# H9C14NO (P2_1/c): pressure required for a given band gap

For H9C14NO (P2_1/c), the band gap is to be brought to 2.405 eV, within 0.030 eV, by choice of pressure. Each run is a calculation with MN15 in VASP. The structures used here are those relaxed with r2SCAN+D3(BJ). Admissible settings: 0, 1.5, 3, 4.5 and 6 GPa. No intermediate values can be computed.

The first run, at 4.5 GPa, gives 2.137 eV. Too low. To find the direction, a second run follows at 6 GPa, with the result 2.036 eV. A line through the last two points meets the target at about 0.5 GPa. The run at 0 GPa, the nearest setting, yields 2.638 eV.

From the last two runs, a straight line puts the target near 2.3 GPa. Taking the closest setting, 3 GPa, gives 2.253 eV. A straight line through the last two runs reaches the target at about 1.8 GPa. The nearest available setting is 1.5 GPa, which gives 2.404 eV. The tolerance is met, so no further run is needed.

The runs described above are listed below in the order in which they were made.

| pressure (GPa) | band gap (eV) |
|---|---|
| 4.5 | 2.137 |
| 6 | 2.036 |
| 0 | 2.638 |
| 3 | 2.253 |
| 1.5 | 2.404 |